### Tuning the density of Ga2InN3 (P3m1) by biaxial strain in the (0001) plane

I now ask what biaxial strain in the (0001) plane brings the density of Ga2InN3 (P3m1) to 6.049 g/cm³, allowing a tolerance of 0.020 g/cm³. To find out, I carried out a series of PET-OMat-S calculations in UPET 0.3.1. Calculations are available only at the following settings: -2, -1, 0, +1 and +2 %.

I started the search at +1 %, where the value comes out as 6.131 g/cm³. The value so far is too high. Since stretching a crystal usually lowers its density, I move to +2 %, which gives 6.041 g/cm³. That is close enough to 6.049 g/cm³, and the search is complete. By interpolation, the setting that gives exactly 6.049 g/cm³ lies near +1.91 %.